We search 11 crystals of space group Pmm2 that contain phosphorus for a volume per atom of 28.619 Å³, within 0.600 Å³, calculating one candidate at a time with PET-MAD-S 1.6 in UPET.

For each candidate, the mean atomic mass is known in advance, as the following table shows.

```
candidate	mean atomic mass (u)
Ga4Sb3P	84.39
In4SbAsP2	89.74
In4Sb3P	106.94
InBSbP	69.59
GaBAsP	46.61
GaIn3AsP3	72.75
Co2Ni2As3P	61.37
TaVP2	73.46
GaIn5SbP5	76.70
TaWMo4P6	77.87
Al4Sb3P	63.02
```

Among crystals of space group Pmm2 that contain phosphorus, a higher mean atomic mass has mostly gone together with a larger volume per atom in earlier results. This trend, which we apply only within crystals of space group Pmm2 that contain phosphorus, guides our choice.

Beginning with GaBAsP, we find a volume per atom of 16.709 Å³. The value is too low. A higher mean atomic mass should help, so we take TaVP2, whose mean atomic mass is 73.46 u, and obtain 14.530 Å³. The result for TaVP2 moved away from the target, against the rule of thumb, so the mean atomic mass is not all that counts. The search continues nonetheless. Since the result is below the target, we turn to a crystal with a higher mean atomic mass, namely In4SbAsP2 (89.74 u). It gives 28.491 Å³. This crystal satisfies the target of 28.619 Å³, which ends the search.